For Rh3Si2 (P-3m1), the goal is an in-plane stress of 5.45 GPa, with a tolerance of 0.70 GPa. The setting to vary is the biaxial strain in the (0001) plane, and each run is a PBEsol calculation in the unnamed code. The available runs cover -2, -1, +1 and +2 % and nothing in between.

Starting from -2 %, the calculation gives -6.23 GPa. So far the result is too low, and more stretching needs more tensile stress. That points the search toward +1 %, where the value becomes 3.39 GPa. A straight line through the last two runs reaches the target at about +1.6 %. The nearest available setting is +2 %, which gives 6.74 GPa. None of the settings works. The target of 5.45 GPa lies between the values from +1 % and +2 %, adjacent settings that both fall outside the tolerance. Of these, +2 % is closer, with 6.74 GPa. Interpolating linearly, the target corresponds to about +1.6 %.